### Which of the crystals of space group P2/m has the mean nearest-neighbour distance we want?

I look among 12 crystals of space group P2/m for one with a mean nearest-neighbour distance of 2.48 Å, within 0.02 Å. Each candidate is calculated separately with PBE+D3(BJ) in VASP 6.6.1.

For each candidate I already have the mean atomic mass, shown in the table below.

| candidate | mean atomic mass (u) |
|---|---|
| HfPtSe4 | 114.91 |
| ScNbP2I2 | 75.60 |
| VAsTe2Se2 | 89.83 |
| BiSbTe2Se | 132.98 |
| Sn2Te2SeS | 100.61 |
| GaAsSe2S2 | 61.12 |
| HfTaSn2S8 | 71.11 |
| VSbTe2Se2 | 97.64 |
| ZrHfTaVTe8 | 126.87 |
| LiInBi4Sb4Te14 | 134.63 |
| VPTe2Se2 | 82.51 |
| MgZnCl4 | 38.58 |

In earlier results for crystals of space group P2/m, the mean atomic mass and the mean nearest-neighbour distance mostly rise together: a higher mean atomic mass usually means a larger mean nearest-neighbour distance. I let this guide the search. I start with Sn2Te2SeS. The calculation gives 2.78 Å. The result is above the target. I therefore choose MgZnCl4, with a lower mean atomic mass of 38.58 u, and get 2.48 Å. So this crystal is the one I wanted, and I stop here.